Target: a formation energy of -1.241 eV/atom, within 0.050 eV/atom, among 10 crystals that contain aluminium. Method: PBEsol in Quantum ESPRESSO, one candidate per run. For each candidate, the table lists the mean nearest-neighbour distance obtained in earlier calculations.

```
candidate     structure  mean nearest-neighbour distance (Å)
Sc2Al2GaN5         Imm2                                1.945
Al6Sb5As           P31m                                2.580
CrAlRu2         Heusler                                2.556
LaAl2       cubic Laves                                3.013
Sc3AlBN5             Cm                                1.869
LaAlGe           I4_1md                                2.725
Sc3AlInN5          Imm2                                2.161
ZnAlGe             P4mm                                2.655
Al4P3N             Amm2                                2.143
ScAlCdCu          F-43m                                2.791
```

Among crystals that contain aluminium, a larger mean nearest-neighbour distance has mostly gone together with a higher formation energy in earlier results. The search uses this as a guide.

1. Candidate 1 is ScAlCdCu, giving -0.222 eV/atom.
2. Because the last result exceeds the target, Al4P3N is taken next for its smaller mean nearest-neighbour distance of 2.143 Å. Its result is -0.595 eV/atom.
3. Since the value is too high, the next crystal should have a smaller mean nearest-neighbour distance. The choice is Sc3AlBN5, at 1.869 Å, and it yields -1.421 eV/atom.
4. Joining the last two results by a straight line gives a mean nearest-neighbour distance of roughly 1.929 Å for the target. The nearest candidate left is Sc2Al2GaN5 (1.945 Å), and it gives -1.346 eV/atom.

The search ends here without a match. From the results so far and the rule that guided the search, the wanted crystal should have a mean nearest-neighbour distance between 1.945 Å and 2.143 Å, but none of the untried candidates falls in that range. The closest result was that of Sc2Al2GaN5, with -1.346 eV/atom.